## Finding a target formation energy among crystals that contain cobalt

We calculate the formation energy of 11 crystals that contain cobalt one by one with PBE in Quantum ESPRESSO 7.5 until one lands within 0.02 eV/atom of -0.13 eV/atom. Earlier calculations give the mean nearest-neighbour distance of each candidate, as listed below.

```
candidate     structure  mean nearest-neighbour distance (Å)
Ta2CoMo         Heusler                                 2.73
Sc2CoSiN4         P-6m2                                 1.94
CoNi2Ru2Si10       Imm2                                 2.35
Co2NiRuSi8       P4/mmm                                 2.33
MnCoNi3Pt3         P4mm                                 2.58
Co2PtRuSi8          R3m                                 2.34
TiNbAl2Co4        P-4m2                                 2.52
V2MnCoAs2           R3m                                 2.36
Ca2VCoO6         P4/mmm                                 2.01
Al4CoPt            I422                                 2.55
Ti3Co3Si2Ge       P-62m                                 2.42
```

Among crystals that contain cobalt, those with a larger mean nearest-neighbour distance mostly have a higher formation energy, according to earlier results. We use this to choose the next candidate. The first calculation, for CoNi2Ru2Si10, returns a formation energy of -0.36 eV/atom. Too low. The next choice is TiNbAl2Co4, with a larger mean nearest-neighbour distance of 2.52 Å, and it returns -0.29 eV/atom. The result falls short of the target. We move to a larger mean nearest-neighbour distance and take MnCoNi3Pt3 (2.58 Å), which yields -0.12 eV/atom. That value meets the target, which identifies this crystal and ends the search.